### Locating a target band gap among crystals that contain phosphorus

To find a crystal among 9 crystals that contain phosphorus whose band gap is 1.48 eV, within 0.07 eV, we run HSE06 calculations in VASP 6.6.1 for one candidate at a time. The following table gives the known mean atomic mass for every candidate.

```
candidate    structure  mean atomic mass (u)
AlGa3P4           Amm2                    45
Ga2AsP           P-4m2                    61
Ga2AsP          P4/mmm                    61
InP           P6_3/mmc                    73
GaIn3P4          P-4m2                    67
AlP               Imm2                    29
InP        zinc blende                    73
GaInP2           P-4m2                    62
BP         zinc blende                    21
```

In earlier results for crystals that contain phosphorus, the mean atomic mass and the band gap mostly move in opposite directions, those with a higher mean atomic mass having a smaller band gap. We follow this trend in choosing.

For GaInP2, the first candidate, the result is 1.78 eV.

Since the result is too high, we move to GaIn3P4, whose mean atomic mass of 67 u is higher. Its result is 1.53 eV.

This is the crystal that was sought, so the search ends here.